## Dependence of the effective hole mass of SiS2 (Ibam) on pressure

The pressure at which the effective hole mass of SiS2 (Ibam) reaches 0.869 mₑ, within 0.040 mₑ, is determined from revPBE+D3(BJ) calculations performed with CP2K 2026.2. The crystal structures had been relaxed beforehand with PBE+D3(BJ). Runs could be performed at 0, 2, 4 and 8 GPa only.

An initial run at 4 GPa yields 1.040 mₑ. Since the value is too high and its dependence on the setting is not yet known, a run at 0 GPa is added, giving 1.558 mₑ. As the value moved away from the target, the search is turned around, and the next run at 8 GPa yields 0.855 mₑ. The tolerance is therefore satisfied, and the search was completed after three runs. The setting corresponding to exactly 0.869 mₑ is estimated by interpolation at roughly 7.70 GPa.